## Finding the biaxial strain in the (0001) plane at which HfNbCN (R3m) reaches a target Fermi velocity

Finding the biaxial strain in the (0001) plane at which the Fermi velocity of HfNbCN (R3m) is 6.499 ×10⁵ m/s, within 0.010 ×10⁵ m/s, took several PBEsol calculations in Quantum ESPRESSO, which I describe below. I should add that I can only run the calculations at 0, +1.5, +3 and +4.5 % and at nothing in between.

To begin with I tried 0 %, which gave 6.786 ×10⁵ m/s. Because the run at the end of the range already gave too high a value, the remaining candidates all lay on one side of it. Of those, +1.5 % was next, and it gave 6.646 ×10⁵ m/s. A straight line through the last two runs reaches the target at about +3.1 %, and the nearest setting available is +3 %, which gave 6.534 ×10⁵ m/s. Going on in the same direction, to +4.5 %, seemed the natural next step, since the last one had not gone far enough. The result there was 6.492 ×10⁵ m/s. Since this lies within the tolerance, the search was complete after four runs. An interpolation between the runs puts exactly 6.499 ×10⁵ m/s at around +4.25 %.